Which of these 11 crystals of three elements has a mean nearest-neighbour distance of 2.680 Å, give or take 0.030 Å? We go through them one by one, computing the mean nearest-neighbour distance with SevenNet-0 in SevenNet.

Each candidate's mean atomic mass is already available, as listed here:

| candidate | structure | mean atomic mass (u) |
|---|---|---|
| Na2PdC2 | P-3m1 | 35 |
| NbMnP2 | P-3m1 | 52 |
| NiIrMo6 | Pm-3 | 103 |
| Mg3PN | Pm-3m | 24 |
| Cu2HgI4 | I-42m | 119 |
| CdSnSe2 | P4/mmm | 97 |
| BaZrO3 | cubic perovskite | 55 |
| Si3CO8 | P3m1 | 19 |
| Sr3MgO4 | Pm-3m | 44 |
| In2Cu3Sn | Amm2 | 90 |
| HfCuSb | half-Heusler | 121 |

What guides the choice is a trend in earlier results for crystals of three elements: where the mean atomic mass is higher, the mean nearest-neighbour distance is mostly larger too.

We start with CdSnSe2, and its mean nearest-neighbour distance comes out as 2.942 Å. We're above the target, so we pick In2Cu3Sn, whose mean atomic mass of 90 u is lower. That gives 2.699 Å. That matches the target of 2.680 Å, so this is the crystal the search was after.